We sought the thickness of a film with (001) faces at which the ionisation energy of Sr2NF (Fd-3m) reaches 3.000 eV, within 0.009 eV. The ionisation energy was calculated with vdW-DF2 in VASP. Before these calculations, the structures were relaxed with HSE06. Only 5.3, 7.9, 10.6 and 13.2 Å are available as settings for the runs.

Starting at 10.6 Å, we obtain 3.017 eV. Since the result is too high, we tried 7.9 Å to see the trend. It gives 2.995 eV. The result is close enough to 3.000 eV, so no further runs were needed.